Finding a given formation energy among crystals that contain lanthanum

Search among 15 crystals that contain lanthanum for a formation energy of -1.411 eV/atom (tolerance 0.100 eV/atom). Each candidate run separately, r2SCAN in GPAW. From earlier calculations, mean nearest-neighbour distance is already available for each candidate:

| candidate | structure | mean nearest-neighbour distance (Å) |
|---|---|---|
| LaPd2Sb2 | P4/nmm | 2.8076 |
| LaZn3Si2 | P6/mmm | 2.6770 |
| LaRhSi3 | I4mm | 2.5437 |
| La2SnPbO6 | P4/mmm | 2.2504 |
| LaNbSe4 | C2/c | 2.5950 |
| NaLaTi2O6 | P4/mmm | 2.0858 |
| LaPd5 | P6/mmm | 2.7612 |
| LaAl2BiO6 | P-3m1 | 1.9646 |
| LaAgO3 | cubic perovskite | 2.2003 |
| LaPt2B2C | I4/mmm | 1.9621 |
| LaNi2Ge2 | I4/mmm | 2.5475 |
| LaZn | CsCl type | 3.2500 |
| LaLuTaNbO8 | P2 | 1.9767 |
| LaScAlN3 | P3m1 | 2.2671 |
| Ca3LaGe8 | P-4m2 | 2.6764 |

For crystals that contain lanthanum, earlier results give a trend: where the mean nearest-neighbour distance is larger, the formation energy is mostly higher. The choice of candidates follows this. First candidate: LaZn3Si2. Formation energy: -0.172 eV/atom. Above target, so smaller mean nearest-neighbour distance next: La2SnPbO6, mean nearest-neighbour distance 2.2504 Å, gives -2.040 eV/atom. From the last two results, linearly, target at mean nearest-neighbour distance ≈ 2.3940 Å. LaScAlN3 comes closest with 2.2671 Å and gives -1.374 eV/atom. Accepted as the crystal looked for. Total: three runs.